Target: a Debye temperature of 367.43 K, within 8.00 K. The candidates are 10 crystals that contain bismuth. Their Debye temperature is calculated one by one with LDA in SIESTA 5.4.2. The table below gives the known mean atomic mass of each candidate.

\begin{tabular}{lr}
\hline
candidate & mean atomic mass (u) \\
\hline
CaMg2Bi2 (P-3m1) & 101.33 \\
GaInBiAs (R3m) & 117.11 \\
Al2BiAs (P-4m2) & 84.47 \\
NaBiO3 (R3c) & 55.99 \\
In2BiSb (P-4m2) & 140.09 \\
Bi3Sb5 (R3m) & 154.47 \\
InCdBiTe (R3m) & 140.95 \\
In2BiAs (P-4m2) & 128.39 \\
YPtBi (half-Heusler) & 164.32 \\
SrMg2Bi2 (P-3m1) & 110.84 \\
\hline
\end{tabular}

Earlier results for crystals that contain bismuth show a trend. Those with a higher mean atomic mass mostly have a lower Debye temperature. This guides the choice. The rule applies only to crystals that contain bismuth.

A first calculation for SrMg2Bi2 gives 219.46 K. The result is below the target. So a crystal with a lower mean atomic mass comes next: NaBiO3, at 55.99 u. It yields 387.21 K. The result is too high. Next comes Al2BiAs, with a higher mean atomic mass of 84.47 u. Its value is 267.98 K. The search ends without a match. The results so far and the search rule put the wanted mean atomic mass between 55.99 u and 84.47 u. No untried candidate falls in that range. The closest result came from NaBiO3, at 387.21 K. The search took three runs.